Finding the pressure that gives Li2TaNbO6 (R-3) a chosen minimum direct gap

The question is at which pressure the minimum direct gap of Li2TaNbO6 (R-3) reaches 2.990 eV, within 0.005 eV. Calculations with PBE in VASP answer it. The calculations cover only the settings 0, 2, 4 and 8 GPa.

The first setting is 4 GPa. It gives 3.001 eV. This lies above the target. To find the direction, a second run is made at 0 GPa. The result is 2.947 eV.

The results at 0 GPa and 4 GPa enclose the target. The next run is at 2 GPa, which lies between them. It gives 2.974 eV. The best available setting is 4 GPa, with 3.001 eV. It is not within the tolerance of the target, 2.990 eV. The target falls between the results of the neighbouring settings 2 GPa and 4 GPa. Interpolating linearly between them gives about 3.2 GPa.